The aim is to set the shear strain between [001] and [010] so that WMo7 (P2/m) reaches a mean nearest-neighbour distance of 2.6881 Å, to within 0.0020 Å. Calculations with EAM in LAMMPS are used for this. Runs are only possible at 0, +1.2, +2.4 and +3.6 %.

We start at 0 %. The result is 2.7285 Å. Starting at an extreme setting gave a value that was too high. Only one direction is now open. The next run uses +1.2 % and returns 2.7164 Å. Fit a straight line to the last two points. It meets the target at about +4.0 %. So the next run is at +3.6 %, the nearest setting, and gives 2.6879 Å. That lies within the tolerance. The search is complete after three runs.